Take AlAs (zinc blende). Which pressure gives it a volume per atom of 22.4 Å³, to within 0.1 Å³? We'll find out by running MACE-MPA-0 in MACE. We can't pick any setting we like. We can run at 0, 2, 4 and 8 GPa, and only there.

Start with 0 GPa. It comes out at 23.4 Å³. Our value is too high. Because pressure lowers the volume per atom, the next step is 4 GPa. It gives 22.4 Å³. That does it. The value at 4 GPa is 22.4 Å³, within range of 22.4 Å³.